### Finding a crystal with a chosen band gap among crystals that contain zinc

Which of 12 crystals that contain zinc has a band gap of 3.12 eV, within 0.06 eV? I calculate the band gap candidate by candidate with HSE06 in VASP. The geometries had been relaxed with r2SCAN before I ran these calculations.

The table lists the known mean atomic mass of each candidate.

```
candidate   structure  mean atomic mass (u)
Zn3CdS4         P-43m                    55
Zn4Te2SeS        P3m1                    78
Zn2Si2As3P         C2                    55
Zn3CdSeS3        P3m1                    60
ZnCd2Se3         P3m1                    88
Zn4TeSe2S          P1                    72
ZnCu2GeS4       I-42m                    49
ZnCd4Se5        I-4m2                    91
MgZn3O4            Cc                    36
ZnIn2Se4          I-4                    87
Zn2CdSe3         P3m1                    80
Zn3PbSe4        Pm-3m                    90
```

Earlier results for crystals that contain zinc show that those with a higher mean atomic mass mostly have a smaller band gap. I use this to guide the choice of the next candidate.

I start with Zn2CdSe3. Its band gap comes out as 1.85 eV. Too low. The next candidate has a lower mean atomic mass: ZnCu2GeS4 (49 u). The result is 1.69 eV. For ZnCu2GeS4, the value went the wrong way, contrary to the rule of thumb, so the mean atomic mass does not decide everything. I go on. Since the result falls short of the target, I choose MgZn3O4, with a lower mean atomic mass of 36 u. It yields 3.08 eV. That matches the target of 3.12 eV within the tolerance, and I stop after three runs.